# Finding the biaxial strain in the (001) plane that gives LaCo2B2 (I4/mmm) a chosen volume per atom

The question is which biaxial strain in the (001) plane gives LaCo2B2 (I4/mmm) a volume per atom of 13.35 Å³, with a tolerance of 0.02 Å³. Runs with r2SCAN in GPAW 26.7.0 settle it. The setting must come from the list -0.8, 0, +0.8 and +1.6 %, as these are the only values at which a run is possible.

The first run, at -0.8 %, gives 13.11 Å³. The value so far is too low. Since stretching a crystal usually gives it more volume, the next run moves to +0.8 %, which gives 13.36 Å³. This lies within the tolerance, and the search ends after two runs. The runs, interpolated, give 13.35 Å³ exactly at about +0.736 %.